Wanted is the biaxial strain in the (001) plane at which the strain normal to the plane of GaInSbP (Pmm2) comes to -2.0 %, give or take 0.2 %. The answer comes from calculations with PBE in VASP 6.6.1. Runs are possible only at -2, -1, +1 and +2 %.

The first run is at -2 % and gives 1.8 %.

So far the value is too high. It is known that a crystal that is stretched in a plane usually gets thinner across it. This points to +1 % as the next setting. The result is -0.9 %.

A linear estimate from the last two runs puts the target at about +2.2 %. The closest setting on offer is +2 %. It gives -1.9 %.

This meets the target of -2.0 %. The search took three runs.